Finding the biaxial strain in the (0001) plane at which TiZnO3 (R-3) reaches a set volume per atom

For TiZnO3 (R-3) I look for the biaxial strain in the (0001) plane that brings the volume per atom to 9.96 Å³, give or take 0.02 Å³, using LDA+U in SIESTA. The settings available to me are -1.2, 0, +1.2 and +2.4 %, and no others.

I start at 0 %, which gives 10.09 Å³.

The last result is too high, and stretching a crystal usually gives it more volume. I therefore chose −1.2 % as the next setting. Result: 9.97 Å³. That is inside the tolerance, and I need no further runs.